Target: a maximum zone-centre phonon frequency without LO shift of 227.35 cm⁻¹, within 7.00 cm⁻¹. The candidates are 9 crystals that contain calcium. We run PET-OMAD-S calculations in UPET, one crystal after another. We list the mean atomic mass of each candidate, which is already known.

| candidate | mean atomic mass (u) |
|---|---|
| CaAl2Se4 (I-4) | 58.6 |
| SrCa3S (Pm-3m) | 48.0 |
| Ca4CCl4 (I4/mmm) | 34.9 |
| CaZrPd2Pb (Cmmm) | 110.3 |
| CaTl (CsCl type) | 122.2 |
| Ca6SbPCl6 (P4/mmm) | 43.3 |
| CaSc2Si2 (P4mm) | 37.2 |
| CaF2 (fluorite) | 26.0 |
| Ca2AsBr (R-3m) | 58.7 |

In earlier results for crystals that contain calcium, candidates whose mean atomic mass is higher mostly have a maximum zone-centre phonon frequency without LO shift that is lower. We rely on this when choosing.

The search begins with Ca4CCl4, which gives 421.17 cm⁻¹. Too high. We move to a higher mean atomic mass and try CaZrPd2Pb (110.3 u). The result is 218.04 cm⁻¹. Since the value is too low, we look for a lower mean atomic mass. Ca2AsBr has 58.7 u. It gives 231.22 cm⁻¹. This crystal meets the target of 227.35 cm⁻¹ within the tolerance. We stop here, after three runs.